Calculations with rev-vdW-DF2 in VASP are used to search 13 crystals that contain magnesium for one whose volume per atom comes to 12.881 Å³, allowing a deviation of 0.500 Å³, with one candidate calculated at a time.

The search can draw on the mean atomic mass, known for every candidate and set out in the table below.

```
candidate     structure  mean atomic mass (u)
Mg2Ga2Te2S3       P-3m1                  59.9
Mg2Hg2Te2SeS       P4mm                 102.0
MgSn2O3            P4mm                  51.6
MgSnO2           P2_1/m                  43.8
MgCu3S4            P4mm                  42.9
MgHgS2              R3m                  72.3
MgCu2O3            P4mm                  33.2
MgTe               R-3m                  76.0
MgSe2         CdI2 type                  60.7
Mg2ZnO3          P4/mmm                  27.0
Li2Mg3F8           R-3m                  18.4
Mg2GePbO4            Cm                  49.1
MgZn2Sn3O6         P4mm                  50.6
```

For crystals that contain magnesium, earlier results indicate that a higher mean atomic mass mostly comes with a larger volume per atom. This relation is used to direct the search.

The first crystal calculated is MgSn2O3, which gives 17.973 Å³. The result is too high, so a candidate with a lower mean atomic mass is needed, and MgCu2O3, at 33.2 u, gives 12.440 Å³. It follows that this is the crystal being looked for, found after two runs.